The question is which of 11 crystals that contain indium has a maximum atomic spin moment of 6.95 μB, within 0.20 μB. The maximum atomic spin moment is calculated with PBE+U in VASP 6.6.1, one candidate at a time. Earlier calculations have already provided the volume per atom of every candidate, summarised in the table that follows.

```json
[
  {"candidate": "V2InO4 (I4_1/amd)", "volume per atom (Å³)": 12.3},
  {"candidate": "Eu3In4Ge (I4/mcm)", "volume per atom (Å³)": 30.0},
  {"candidate": "Eu7Ga12InCo4 (P4/m)", "volume per atom (Å³)": 22.0},
  {"candidate": "MnIn2CoO6 (P2_1/c)", "volume per atom (Å³)": 11.0},
  {"candidate": "VZnInO4 (P222_1)", "volume per atom (Å³)": 12.2},
  {"candidate": "Sc2V3InO9 (P6_3cm)", "volume per atom (Å³)": 12.0},
  {"candidate": "Na2Mn3InO8 (R-3m)", "volume per atom (Å³)": 12.3},
  {"candidate": "V4AlInO8 (C2/m)", "volume per atom (Å³)": 11.4},
  {"candidate": "Mn2In2O7 (Fd-3m)", "volume per atom (Å³)": 10.9},
  {"candidate": "InCoCu2F7 (Imma)", "volume per atom (Å³)": 13.8},
  {"candidate": "GdIn6Au4 (Fddd)", "volume per atom (Å³)": 24.0}
]
```

Within crystals that contain indium, previous results suggest that a larger volume per atom usually comes with a larger maximum atomic spin moment, so the volume per atom serves as a guide.

The calculation for InCoCu2F7, the first candidate, yields a maximum atomic spin moment of 2.80 μB. To bring the result up, a crystal with a larger volume per atom is needed, and GdIn6Au4, with a volume per atom of 24.0 Å³, gives 6.99 μB. The search ends with GdIn6Au4, whose result of 6.99 μB is within the tolerance. It took two runs.